The target is a density of states near the Fermi level of 0.52 states/eV per atom, within 0.02 states/eV per atom. The candidates are 14 crystals that contain tin. Each run uses PBE+D3(BJ) in Quantum ESPRESSO on one candidate. Previous calculations provide the mean nearest-neighbour distance of all candidates. The table below lists them.

```
candidate  structure  mean nearest-neighbour distance (Å)
CaGe2Sn2       P-3m1                               2.8579
AuSn4           Ccce                               2.8719
SnAs       rock salt                               2.8604
SnBi2P2I2        R3m                               2.9264
HgSnF6        P4/mmm                               2.0525
SnO           P4/nmm                               2.2448
CuSnO2        P4/nmm                               2.0227
Al2SnPbO6      P-3m1                               1.9426
Sn2TeSeS2       P3m1                               2.7040
AuSn       NiAs type                               2.8373
SnTe2         P6_3mc                               3.0007
SnTeS           P3m1                               2.7459
GeSn2Pb         Pmm2                               2.7595
SnSbF          P-6m2                               2.7946
```

Within crystals that contain tin, the density of states near the Fermi level is mostly higher where the mean nearest-neighbour distance is larger. This rule from earlier results directs the search.

1. The first candidate is HgSnF6. Its density of states near the Fermi level comes out as 0.11 states/eV per atom.
2. This is below the target. The next crystal is SnTe2, whose mean nearest-neighbour distance of 3.0007 Å is larger. It gives 0.52 states/eV per atom.

This value is close enough to the target. No further crystal is checked.